The task is to find the biaxial strain in the (100) plane at which Ba3HfTi2O9 (Pmm2) has a band gap of 2.176 eV, within 0.005 eV. Calculations with PBE in VASP 6.6.1 provide the answer. For this task, you pick your runs from -2.4, -1.2, 0, +1.2 and +2.4 % and from nothing else.

At 0 %, the first calculation yields 2.152 eV. The value is below the target. A single run gives no direction, so you try +1.2 % next and get 2.124 eV. The last two runs, joined by a straight line, suggest about −1.0 %. The closest available choice is −1.2 %, and it yields 2.179 eV. With this result the search is complete.

The table below lists every run described above, in the order in which they were made.

```
strain (%),band gap (eV)
0,2.152
1.2,2.124
-1.2,2.179
```